The question here is which of 13 point defects in crystals that contain tellurium has a defect formation energy of -0.995 eV, within 0.100 eV. We calculate the defect formation energy one candidate at a time, with LDA in the unnamed code.

From earlier calculations, the maximum shift of a host atom of every candidate is already known:

```
candidate	crystal structure	defect	max. shift of a host atom (Å)
Zn3BeCd4Te8	Pm	Zn-on-Cd antisite (site 2 of 4), cell of 32 atoms	0.16
Cr2Te3	R-3	Cr vacancy (7-fold site), cell of 29 atoms	0.11
TaNbTe2S2	P-6m2	Te vacancy, cell of 23 atoms	0.24
Bi3Sb3Te5Se4	–	Se vacancy (next to 2 Bi and 4 Sb), sheet, cell of 29 atoms	0.20
Hg8Te2Se3S3	P3m1	Hg vacancy (site 8 of 8), cell of 47 atoms	0.48
Mg3Cd5Te6Se2	R3m	Mg-on-Cd antisite (site 2 of 5), cell of 48 atoms	0.02
Cd7Te2S5	R3m	Cd vacancy (site 2 of 7), cell of 41 atoms	0.51
CoPdTe4	P2/m	Pd vacancy, cell of 23 atoms	0.16
Zn2CdHg2Te5	Cm	Hg-on-Zn antisite (site 2 of 2), cell of 30 atoms	0.17
La7PdRuTe2	Cm	La vacancy (site 1 of 7), cell of 32 atoms	0.48
ZnCd3Te4	P-43m	Cd-on-Zn antisite, cell of 32 atoms	0.15
Te	P3_121	H interstitial, cell of 28 atoms	0.37
YBiTeO2	I4mm	Bi vacancy, cell of 24 atoms	0.21
```

Earlier results for point defects in crystals that contain tellurium show that those with a larger maximum shift of a host atom mostly have a higher defect formation energy. This guides which candidate to try next.

The first candidate is the Hg vacancy in Hg8Te2Se3S3, and its defect formation energy comes out at 1.660 eV.

Too high, so we pick a candidate with a smaller maximum shift of a host atom. The Cd-on-Zn antisite in ZnCd3Te4 has 0.15 Å and gives 0.030 eV.

That is too high, so we move to a crystal with a smaller maximum shift of a host atom: the Mg-on-Cd antisite in Mg3Cd5Te6Se2, at 0.02 Å. It gives -0.961 eV.

The result lies within the tolerance, which makes this crystal the answer.